For Zr3HfO8 (Cmmm), we want a mean nearest-neighbour distance of 2.1819 Å (within 0.0008 Å) and ask which pressure gives it. Calculations with PBEsol in VASP were used to find out. Our choice was restricted to the settings we could actually run, which were 0, 2, 4 and 6 GPa.

The first run, at 6 GPa, gives 2.1661 Å.

So far the value is too low. We know that pressure usually brings the atoms closer together, so the next step was 4 GPa, which gave 2.1712 Å.

A straight line through the last two runs reaches the target at about −0.2 GPa. The nearest setting we can use is 0 GPa, and it gives 2.1819 Å.

This is close enough to 2.1819 Å, and we are done after three runs.

All of the runs described so far are summarised in the table below, in the order in which they were made.

<table>
<tr><th>pressure (GPa)</th><th>mean nearest-neighbour distance (Å)</th></tr>
<tr><td>6</td><td>2.1661</td></tr>
<tr><td>4</td><td>2.1712</td></tr>
<tr><td>0</td><td>2.1819</td></tr>
</table>